**A search over crystals of space group Pnma for a target longitudinal speed of sound**

Among 13 crystals of space group Pnma, which one has a longitudinal speed of sound close to 3.940 km/s? We accept anything within 0.100 km/s. Each run is a PBEsol calculation in Quantum ESPRESSO.

The table below lists the volume per atom for each candidate. These values come from earlier calculations.

| candidate | volume per atom (Å³) |
|---|---|
| TlAgSe | 23.38 |
| SrH2 | 14.25 |
| HfPtSi | 15.84 |
| TiSi | 14.49 |
| Sr2Si | 31.98 |
| PtSi | 14.87 |
| CaH2 | 11.40 |
| ZrPdSi | 16.07 |
| CaF2 | 12.17 |
| ZrPtSi | 16.03 |
| LaGe | 25.92 |
| PdSi | 14.56 |
| Ca2Si | 26.56 |

Earlier results for crystals of space group Pnma show a trend. Those with a larger volume per atom mostly have a lower longitudinal speed of sound. We use this to guide the choice.

We start with SrH2. The result is 4.651 km/s. Too high. We move to ZrPdSi, whose volume per atom is larger at 16.07 Å³. That gives 6.319 km/s. That is a step back. ZrPdSi moved away from the target, against the trend. So the volume per atom alone does not decide it. Since the last result is too high, the next candidate has a larger volume per atom: Ca2Si, at 26.56 Å³, giving 5.523 km/s. The value is above the target. Next comes a crystal with a larger volume per atom: Sr2Si, at 31.98 Å³. Its result is 3.966 km/s. That result falls inside the tolerance. The search ends here with this crystal, after four runs.